Sought: the thickness of a film with (110) faces at which SrTe (rock salt) has a surface energy of 0.629 J/m², within 0.002 J/m². Calculated with PBE in CP2K 2026.2. Runs are possible only at the following settings: 4.7, 9.4, 14 and 18.7 Å.

The first run, at 4.7 Å, gives 0.513 J/m². Run one, at the limit of the range, gave too low a value, which leaves the settings on one side. Of these, 9.4 Å is next and yields 0.609 J/m². Right direction, too short a step. The next run, at 14 Å, gives 0.629 J/m². That is close enough to the target, so the search stops here.